## Finding a crystal with a set entropy at 298 K among crystals of three elements

Which of 13 crystals of three elements has an entropy at 298 K of 21.1 J/(K·mol of atoms), within 1.0 J/(K·mol of atoms)? I calculate the entropy at 298 K one candidate at a time with PBEsol in VASP. Known mean nearest-neighbour distances from earlier calculations, one per candidate:

```
candidate          mean nearest-neighbour distance (Å)
TiAlAu2 (Heusler)                                 2.76
Zn2CdS3 (I-4m2)                                   2.36
Sc2AlNi3 (P-3m1)                                  2.58
CdTiO3 (R-3)                                      1.95
GeSnO4 (I4_1md)                                   1.91
Al3GaSb4 (P-43m)                                  2.66
CdHg3S4 (Cm)                                      2.54
GaAlN2 (P-4m2)                                    1.91
HfAlPd2 (Heusler)                                 2.75
HfTaN2 (P-3m1)                                    2.24
GaAlP2 (P3m1)                                     2.36
ZrTi3N4 (Pm-3m)                                   2.16
MgZnSe2 (Cm)                                      2.48
```

Within crystals of three elements, earlier results link a larger mean nearest-neighbour distance to a higher entropy at 298 K in most cases. I let this steer the search.

1. First, Zn2CdS3: 31.7 J/(K·mol of atoms).
2. Too high. I pick CdTiO3, with a smaller mean nearest-neighbour distance of 1.95 Å, and get 20.6 J/(K·mol of atoms).

This crystal fits the requirement. Search complete.